The task is to find the biaxial strain in its plane at which ZrSnSe4 (single layer) has a film height of 3.152 Å. A deviation of 0.009 Å is allowed. Each run is a calculation with r2SCAN, done in the unnamed code. The allowed settings are -2.4, -1.2, 0, +1.2 and +2.4 %. We cannot run a calculation at any other setting.

The first run is at -2.4 %. It gives 3.234 Å. The first run used a setting at one end of the range, and its value is too high. Only settings on one side remain. The next run uses 0 %. It gives 3.151 Å. The target of 3.152 Å is reached within the tolerance. The search ends after two runs. If we interpolate between the runs, the value 3.152 Å lies at about -0.03 %.